Calculations with PBE in FLEUR MaX-R8.1 are used to find which of 11 crystals of space group P3m1 has a minimum direct gap of 0.662 eV to within 0.100 eV, treating one candidate at a time. The geometries were not optimized with the present method. They had been relaxed with PBEsol in advance.

The mean atomic mass is already known for each candidate and is listed in the following table.

```
candidate	mean atomic mass (u)
Zn3Te2S	80.57
LiCuBrF	42.35
Zn6TeS5	56.68
Li3Ag3BrCl5	50.13
CdHgS2	94.28
ScGaInN3	45.25
Cd3SeS2	80.05
SiC5	14.69
LaYO3	55.16
CaAlSiH	24.04
MgCdHgS3	72.25
```

In earlier results for crystals of space group P3m1, the mean atomic masses and minimum direct gaps mostly move in opposite directions: a higher mean atomic mass goes with a smaller minimum direct gap. The search draws on this.

The first crystal taken up is MgCdHgS3, and its minimum direct gap is found to be 0.801 eV. As the value is too high, a candidate with a higher mean atomic mass is selected, namely Cd3SeS2, with 80.05 u. Its result is 0.764 eV. A straight line through the last two results puts the target at a mean atomic mass of about 101.55 u. Of the remaining candidates, CdHgS2 comes closest (94.28 u), and it gives 0.269 eV. A linear estimate through the last two points indicates a mean atomic mass of about 82.98 u for the target. The remaining candidate nearest to this is Zn3Te2S, at 80.57 u, which gives 0.461 eV. After four runs, the search ends without a crystal at the target of 0.662 eV. The results obtained and the search rule place the expected mean atomic mass between 80.05 u and 80.57 u, but no candidate that remains untested lies in that range. The nearest value was recorded for Cd3SeS2, at 0.764 eV.